We look for the pressure at which MgGa6Ir6 (P6/mmm) has a density of 14.0 g/cm³, within 0.1 g/cm³. All runs use PBEsol in VASP. Only the settings 0, 4, 8 and 16 GPa are available for runs.

We start at 0 GPa and obtain 13.0 g/cm³. It is known that pressure raises the density. With the value too low, the next setting is 4 GPa, and it gives 13.3 g/cm³. A straight line through the last two results meets the target at about 13.3 GPa, so we run at the nearest available setting, 16 GPa, and get 14.0 g/cm³. The result meets the target of 14.0 g/cm³ within tolerance, and the search is complete.